At which biaxial strain in the (001) plane does the minimum optical phonon frequency of GaAs (zinc blende) reach 220.3 cm⁻¹, within 0.5 cm⁻¹? We answer this with calculations using SevenNet-0 in SevenNet 0.13.0. Only the following settings can be used in a run: -2, -1, +1 and +2 %.

At -1 %, the first run gives 218.7 cm⁻¹. The result is too low, and one point does not give a direction. A second run at +2 % gives 211.1 cm⁻¹. The linear estimate from the last two runs is about -1.6 %. At -2 %, the nearest available setting, the result is 220.2 cm⁻¹. No further runs are needed, because this value is within the tolerance. In total, the search took three runs.